We sought the biaxial strain in the (001) plane at which TiSiN2O (Cc) had a volume per atom of 14.20 Å³, within 0.03 Å³, and answered the question with LDA in SIESTA. Only the settings -1.2, 0, +1.2 and +2.4 % were open to calculation.

Starting at 0 %, the calculation gave 13.80 Å³. Because stretching a crystal usually gives it more volume, and the value up to this point was too low, +1.2 % was taken as the next setting. It yielded 14.00 Å³. The last two runs, joined by a straight line, pointed to about +2.4 %. The next run was therefore made at +2.4 %, the nearest setting available, and gave 14.18 Å³. This lay within the tolerance of the target, and the search ended there after three runs.